Here we search for the biaxial strain in the (001) plane that brings the mean nearest-neighbour distance of Ba2Ti2Co2As4O (I4/mmm) to 2.5245 Å, to within 0.0020 Å. Each trial is a calculation with PBE in VASP. Only -1.2, 0, +1.2 and +2.4 % are available as settings for the runs, and any answer must be chosen from among them.

Our first calculation, at 0 %, yields 2.5099 Å.

Since the result so far is too low and since stretching a crystal usually moves its atoms apart, the sensible next step is +1.2 %. Running it gives 2.5235 Å.

The result lies within the tolerance, which means the search is finished. Reaching 2.5245 Å took two runs.